For HfS2 (CdI2 type), the minimum optical phonon frequency depends on shear strain between [1-100] and [11-20]. The aim is a value of 135.98 cm⁻¹, within 0.80 cm⁻¹. The calculations are done with optB88-vdW in CP2K. The settings at which a calculation may be performed are restricted to 0, +1.12, +2.25 and +3.38 %.

The first result is 146.50 cm⁻¹. It comes from the run at 0 %.

An end setting was tried first, and the value was too high. The remaining settings all lie on one side of it. Next comes +2.25 %, which gives 133.30 cm⁻¹.

The results at 0 % and +2.25 % bracket the target. A run at +1.12 % lies in between. It gives 135.69 cm⁻¹.

This is within the tolerance. The search ends here.